# Matching a desired maximum gap near the Fermi level across point defects in crystals that contain gallium

To find which of 8 point defects in crystals that contain gallium reaches a maximum gap near the Fermi level of 0.54 eV within 0.04 eV, the candidates are calculated one after another with GPAW 26.7.0 at the PBE+D3 level. Earlier calculations provide the distance to the site's neighbours for every candidate, as summarised below.

| candidate | crystal structure | defect | mean distance to neighbours (Å) |
|---|---|---|---|
| GaAlN2 | R-3m | 12.5% C | 2.09 |
| Ga4AsP3 | R-3m | Si-doped, cell of 32 atoms | 2.39 |
| GaAlP2 | P3m1 | 4.17% Se | 2.53 |
| Ga2AsP | R3m | 25% Te | 2.70 |
| Ga2SeS | R3m | 12.5% Cd | 2.53 |
| GaP | zinc blende | Pb-doped, cell of 32 atoms | 2.66 |
| AlGa2N3 | P3m1 | S-doped, cell of 24 atoms | 2.30 |
| GaN | wurtzite | P-doped, cell of 36 atoms | 2.24 |

Among point defects in crystals that contain gallium, earlier results indicate that a larger distance to the site's neighbours mostly goes together with a smaller maximum gap near the Fermi level, which served as a guide in selecting the next candidate.

1. The first calculation, for S-doped AlGa2N3, returns 1.50 eV.
2. The value lies above the target, which points to a candidate whose distance to the site's neighbours is larger. For Ga2AsP with 25% Te, with 2.70 Å, the result is 0.52 eV.

This value matches the target of 0.54 eV within the tolerance, so this crystal is the one sought.